In this example we search 12 crystals of space group P-3m1 for a volume per atom of 15.811 Å³, allowing 0.700 Å³, and we calculate the volume per atom of one candidate at a time with PBE in VASP.

We already know the mean atomic mass of all the candidates, and it is given in the following table.

```
candidate   mean atomic mass (u)
MgZn2Se2S                  57.51
In2AuSb3                  131.98
Mg2Sb3                     82.78
MnFeTe2                    91.50
Nb2WC3                     67.61
RbAu3O2                   118.06
Al2GaN3                    27.62
Ba3Nb2ZnO9                 53.81
Ba3TiNb2O9                 52.64
MgNiO2                     28.75
BaSrCd4As4                 97.43
CrAuTe2                   126.04
```

For crystals of space group P-3m1, earlier results suggest that the mean atomic mass and the volume per atom tend to rise together: a higher mean atomic mass mostly comes with a larger volume per atom. This helps us choose among the candidates. For the first candidate, BaSrCd4As4, the volume per atom comes to 27.410 Å³. This is too high, so a crystal with a lower mean atomic mass is chosen next: Ba3TiNb2O9, with a mean atomic mass of 52.64 u. It gives 13.777 Å³. A linear estimate from the last two results places the target near a mean atomic mass of 59.32 u. Among those left, MgZn2Se2S comes closest with 57.51 u, and the calculation gives 18.939 Å³. As the last result is too high, we pick Ba3Nb2ZnO9, whose mean atomic mass of 53.81 u is lower, and find 14.059 Å³. So the search comes to an end without finding the crystal. If the guiding rule holds, its mean atomic mass ought to lie between 53.81 u and 57.51 u, and the results gathered so far agree with that, but no candidate we have not yet tried has a mean atomic mass in this range. The closest value we obtained was 14.059 Å³, for Ba3Nb2ZnO9.